Tuning the lattice parameter a of WMoTe4 (single layer) by varying the share of Te replaced by S

The question was at which share of Te replaced by S WMoTe4 (single layer) would have a lattice parameter a of 3.26 Å, to within 0.02 Å. Calculations with SevenNet-l3i5 in SevenNet were used to answer it. Calculations could be done only for the settings 0, 25, 50, 75 and 100 %, and no values between or beyond these were available.

A first run was made at 50 %. It gave 3.33 Å. The value was above the target. Since one run could not show the direction, a second run was made at 100 %, which gave 3.19 Å. The last two runs, joined by a straight line, pointed to about 75 %. Since the nearest available setting was 75 %, the run was made there. It gave 3.25 Å. The result was within the tolerance, and the search ended here after three runs.